Problem: at which share of Ga replaced by Al does the density of Ga2PN (P4/mmm) reach 3.998 g/cm³, within 0.100 g/cm³? I answer this with HSE06 calculations in the unnamed code. The settings available to me are 0, 25, 50, 75 and 100 %, and nothing in between.

At 50 % I obtain 4.582 g/cm³. Since the result is too high and a single run shows no direction, I add a run at 100 %. It yields 3.333 g/cm³. A linear estimate from the last two runs puts the target at about 73 %. I use the nearest setting, 75 %, and obtain 3.971 g/cm³. With this I have met the target of 3.998 g/cm³ after three runs.